For TiVMoN3 (Imm2), the pressure is adjusted until the mean nearest-neighbour distance comes to 2.046 Å, within 0.001 Å. The mean nearest-neighbour distance is calculated with MACE-MPA-0 in MACE. Runs are available only at 0, 3, 6 and 9 GPa.

The first setting is 6 GPa. It gives 2.051 Å. So far the result is too high. Because pressure usually brings the atoms closer together, the search moved to 9 GPa. That run gave 2.046 Å. The target of 2.046 Å is reached within the tolerance. The search ends here after two runs.